Using PBEsol in Quantum ESPRESSO, I searched for the share of Se replaced by S at which BeSe (zinc blende) has a mean nearest-neighbour distance of 2.094 Å, with a tolerance of 0.006 Å. The calculations were limited to the settings 0, 25, 50, 75 and 100 %. Any answer therefore refers to one of these values rather than to a point in between.

The first run, at 25 %, gives 2.158 Å.

As the value is too high and the right direction is not yet known, the next run was at 50 %. It gives 2.138 Å.

The last step went the right way but not far enough, so the next run was further on, at 75 %. It gives 2.117 Å.

This is closer but still short of the target, so I moved further in the same direction to 100 %, which gives 2.094 Å.

With 2.094 Å at 100 %, the target is met, and four runs were needed altogether.